Using UPET 0.3.1 with PET-MAD-S 1.6, 12 crystals that contain sodium are screened one at a time for a maximum zone-centre phonon frequency without LO shift of 475.2 cm⁻¹, within 50.0 cm⁻¹.

From earlier calculations, the volume per atom of each candidate is:

```
candidate   structure  volume per atom (Å³)
NaHgAsS3           Cc                 23.73
Na3SiH7        P4/mbm                 10.42
Na4VSbAs4        I222                 26.80
NaSr2SiCl        P4mm                 42.26
RbNa3F4          Cmmm                 14.87
Na2Au2TeSe       P4mm                 23.63
NaTiCuN2        P-4m2                 14.12
Na2BrN          P-6m2                 21.24
NaBrF2           R-3m                 18.25
KNa2BiF6        Fm-3m                 20.73
Na6BiN          P-6m2                 23.83
NaAgBr2          P3m1                 25.22
```

Earlier results for crystals that contain sodium show that those with a larger volume per atom mostly have a lower maximum zone-centre phonon frequency without LO shift. This guides the choice of candidates.

First up is Na6BiN, at 281.4 cm⁻¹. That is too low, so a crystal with a smaller volume per atom is next: KNa2BiF6, with a volume per atom of 20.73 Å³. It gives 494.0 cm⁻¹. Target of 475.2 cm⁻¹ met. This crystal is the one the search was after.